At what strain along [100] under uniaxial stress does Sr4Fe3MoO12 (P4/mmm) reach a volume per atom of 11.478 Å³, within 0.020 Å³? Calculations with PBEsol in VASP can answer that, as follows. Only the following settings can be run: -3, -1.5, 0, +1.5 and +3 %.

A first run at 0 % comes out at 11.439 Å³. So far the result is too low, and because stretching a crystal usually gives it more volume, the search moves to +1.5 %. That run gives 11.521 Å³. The neighbouring settings 0 % and +1.5 % give results on either side of 11.478 Å³, but both miss the tolerance, and there is nothing in between to try. The better of the two is 0 %, with 11.439 Å³. Linear interpolation between them suggests the target would be reached at about +0.7 %.